A crystal with a wanted Fermi velocity among crystals of space group R-3m that contain mercury

Using VASP and PBEsol, the Fermi velocity of 9 crystals of space group R-3m that contain mercury is calculated candidate by candidate until one reaches 12.88 ×10⁵ m/s within 0.30 ×10⁵ m/s. The table gives the known mean atomic mass of the candidates.

<table>
<tr><th>candidate</th><th>mean atomic mass (u)</th></tr>
<tr><td>GaHgTe2</td><td>131.38</td></tr>
<tr><td>Hg2AsI</td><td>150.75</td></tr>
<tr><td>InHgO2</td><td>86.85</td></tr>
<tr><td>Hg2SeS</td><td>128.05</td></tr>
<tr><td>TaHgS2</td><td>111.41</td></tr>
<tr><td>InHg</td><td>157.70</td></tr>
<tr><td>NaHgBr2</td><td>95.85</td></tr>
<tr><td>MgHg</td><td>112.45</td></tr>
<tr><td>MgHgSe2</td><td>95.71</td></tr>
</table>

Earlier results for crystals of space group R-3m that contain mercury show that those with a higher mean atomic mass mostly have a higher Fermi velocity. This guides the choice of the next candidate.

For TaHgS2, the first candidate, the result is 5.54 ×10⁵ m/s. As the value falls short of the target, the next candidate should have a higher mean atomic mass. This is InHg, at 157.70 u, which gives 12.76 ×10⁵ m/s. Since this crystal meets the target, the search is complete after two runs.